The question is at which pressure the change in volume per atom of ZrTiTa2Si4 (Pmmm) reaches -2.733 %, within 0.100 %. Calculations with PBEsol in Quantum ESPRESSO answer it. Runs are available only at the following settings: 1.5, 3, 4.5 and 6 GPa.

A first calculation at 3 GPa yields -1.855 %. The target is lower. With one run only, the way to go is unclear. The next run is at 1.5 GPa. It gives -0.944 %. A straight line through the last two runs reaches the target at about 4.4 GPa. The nearest available setting is 4.5 GPa. It gives -2.723 %. This value counts as a match for the target of -2.733 %. The search ends here.